The aim is to find, among 9 crystals that contain tantalum, one whose volume per atom is 12.529 Å³ within 0.300 Å³. Candidates are done one at a time, with PBEsol in VASP 6.6.1. The mean atomic mass of each candidate is already known:

\begin{tabular}{lrr}
\hline
candidate & structure & mean atomic mass (u) \\
\hline
TaW2Mo & C2/m & 161.15 \\
Ta3NbGe4Bi2Sb2 & I4mm & 132.31 \\
Ta3WMo3 & R3m & 144.93 \\
Ta2W4Mo & R-3m & 170.46 \\
Ta5SbAs3 & Cm & 139.03 \\
TaMo2N3 & P-3m1 & 69.15 \\
TaWC2 & P-6 & 97.20 \\
Ti2TaVSi4Ge4 & C222 & 60.87 \\
Ta3Nb2VN3 & Cm & 91.29 \\
\hline
\end{tabular}

For crystals that contain tantalum, earlier results link mean atomic mass and volume per atom. A higher mean atomic mass usually comes with a larger volume per atom. The next candidate is chosen on this basis. The first calculation, for TaW2Mo, gives 16.016 Å³. The result is above the target, so a crystal with a lower mean atomic mass comes next. This is Ta3NbGe4Bi2Sb2, with 132.31 u. Its result is 19.309 Å³. Ta3NbGe4Bi2Sb2 moved the result the wrong way despite its mean atomic mass. The mean atomic mass does not decide everything. The search continues. Since the result exceeds the target, the next candidate has a lower mean atomic mass. I took TaMo2N3 (69.15 u) and obtained 10.136 Å³. A linear estimate from the last two results gives a mean atomic mass of about 85.63 u. The nearest remaining candidate is Ta3Nb2VN3, with 91.29 u. Its result is 12.693 Å³. This is the crystal that was sought. The search ends.